**Strain along [110] under uniaxial stress and the uniaxial stress of SiO2 (rutile)**

The task is to find the strain along [110] under uniaxial stress that brings the uniaxial stress of SiO2 (rutile) to 9.0 GPa. A deviation of up to 1.0 GPa is accepted. We use PBEsol+D3(BJ) in SIESTA. The available settings are -2, -1, +1 and +2 %. No others can be used.

We start at +1 %. The result is 5.8 GPa. The current result is too low. Because more stretching needs more tensile stress, the search turned to +2 %, which gave 11.1 GPa. Two neighbouring settings, +1 % and +2 %, bracket the target of 9.0 GPa. Their results both fall outside the tolerance. No other settings lie between them. The best is +2 %, with 11.1 GPa. Interpolating in a straight line gives about +1.6 %.